Target for this search: a lattice parameter b of 6.5101 Å for HfTiSe4 (single layer), within 0.0200 Å, set by choosing the share of Se replaced by Te. The runs are done with PBE in GPAW. The available settings are 0, 25, 50, 75 and 100 %, and runs at settings in between are not possible.

Starting at 100 %, the calculation gives 6.7105 Å. Starting from an end setting gave a result that is too high. The search therefore proceeds in the one direction left open, to 50 %, where the result is 6.5110 Å. Being within the tolerance, this result concludes the search.